## Selection of a crystal by transverse speed of sound from crystals that contain bromine

The aim was to find which of 12 crystals that contain bromine had a transverse speed of sound of 1.237 km/s, within 0.040 km/s. The transverse speed of sound was calculated for one candidate at a time with PBEsol in Quantum ESPRESSO 7.5. For all candidates, the mean atomic mass was known beforehand:

```
candidate   structure  mean atomic mass (u)
TlBr        rock salt                   142
CsRbBr2O6         R3m                    47
LiBr        rock salt                    43
K4BrF3          Pm-3m                    37
Na4I3Br         Pm-3m                    69
LiAg3Br4        Pm-3m                    81
Sr2CaAsBr3     P4/mmm                    76
Ca2PBr           R-3m                    48
K3LiBr4         Pm-3m                    55
Cu4BrCl3        P-43m                    55
CsBr        rock salt                   106
K2BrCl         P4/mmm                    48
```

For crystals that contain bromine, earlier results indicated that the transverse speed of sound was mostly lower when the mean atomic mass was higher. Candidates were picked on that basis. For K3LiBr4, the first candidate, the result was 1.784 km/s. The result lay above the target. The next candidate, LiAg3Br4, had a higher mean atomic mass (81 u) and gave 1.406 km/s. Above target, so the search moved to a higher mean atomic mass: CsBr (106 u) gave 1.220 km/s. This was the crystal sought, and the search for 1.237 km/s ended after three runs.